# Search over biaxial strain in the (0001) plane for a wanted density in Ge2Bi2Te5 (R3m)

Search over biaxial strain in the (0001) plane for Ge2Bi2Te5 (R3m), target density 6.93 g/cm³ within 0.01 g/cm³, using rev-vdW-DF2 in VASP. The settings are limited to -1, -0.5, 0, +0.5 and +1 %.

First run at −1 %: 7.05 g/cm³. The value is too high. Since stretching a crystal usually lowers its density, the next setting is 0 %, which gives 6.97 g/cm³. By a linear estimate the target lies at about +0.50 %. Next run at +0.5 %, the nearest setting: 6.93 g/cm³. That meets the target of 6.93 g/cm³ within tolerance after three runs. Search complete.